# Crystals of space group C2/m: search for a given formation energy

We searched 10 crystals of space group C2/m for one with a formation energy of −0.584 eV/atom (within 0.060 eV/atom). Candidates were calculated one after another with PBE+D3(BJ) in Quantum ESPRESSO.

For each candidate, the mean atomic mass was known beforehand:

```
candidate  mean atomic mass (u)
CdPTe3                    105.2
CdAsTe3                   114.0
MgCdH4O4                   20.5
GaCuBr4                    75.5
As2Se3                     77.4
Mg2CdCl6                   41.5
Bi4Te4SeS                 145.7
MgZnS10                    34.2
BiSbTe2Se                 133.0
SiSn3S8                    53.4
```

Among crystals of space group C2/m, a higher mean atomic mass had mostly gone with a higher formation energy in earlier results, and we chose candidates accordingly.

A first calculation for CdPTe3 gave −0.013 eV/atom. Too high. The next candidate, SiSn3S8, had a lower mean atomic mass of 53.4 u and came out at −0.558 eV/atom. This crystal met −0.584 eV/atom, which ended the search after two runs.